Using LDA in GPAW, I searched for the biaxial strain in the (0001) plane that gives Mg2SiGeO6 (R3) a band gap of 4.615 eV, within 0.030 eV. All structures come from an earlier relaxation with PBEsol. The available settings are -3.6, -2.4, -1.2 and 0 %, and I have no runs between them.

Starting at -3.6 %, I get 5.251 eV. At the extreme setting used first, the computed value is too high. The remaining settings lie on a single side, and -2.4 % is taken next. It gives 5.076 eV. The last two runs, joined by a straight line, point to about +0.8 %. I take 0 % as the nearest setting and obtain 4.630 eV. This falls within the tolerance, so I ended the search.